### Crystals that contain titanium: selection by formation energy

This search covers 11 crystals that contain titanium. The target is a formation energy of -1.832 eV/atom, within 0.080 eV/atom, calculated with vdW-DF-C09 in SIESTA for one candidate at a time. Values of mean nearest-neighbour distance from prior calculations are available for all candidates:

| candidate | mean nearest-neighbour distance (Å) |
|---|---|
| TiAl8Co4NiPt2 (Imm2) | 2.4840 |
| TiFeBi2O6 (R-3) | 2.0629 |
| TiGe2O6 (C2/c) | 1.7838 |
| Ba2ZrTiO6 (Fm-3m) | 2.1750 |
| TiPtSe2S2 (C2/m) | 2.4679 |
| Ti2FeSeS3 (Cm) | 2.3426 |
| SrTiSnPbO6 (P4/mmm) | 2.1486 |
| Ti2FeTe3Se (Cm) | 2.6060 |
| TiSi (rock salt) | 2.5303 |
| ZrTiPb2O6 (P4mm) | 2.0924 |
| TiNbN2 (P-6m2) | 2.1702 |

The choice is guided by earlier results for crystals that contain titanium: in these, a larger mean nearest-neighbour distance mostly accompanies a higher formation energy. The calculation for Ti2FeTe3Se, the first candidate, gives a formation energy of -0.590 eV/atom. This is too high, so a crystal with a smaller mean nearest-neighbour distance is taken next: Ti2FeSeS3, whose mean nearest-neighbour distance is 2.3426 Å. It gives -1.326 eV/atom. A linear estimate places the target at a mean nearest-neighbour distance of about 2.1615 Å. Among the remaining candidates, TiNbN2 is nearest with 2.1702 Å, and its result is -1.815 eV/atom. This matches the target of -1.832 eV/atom within the tolerance, so the search is complete.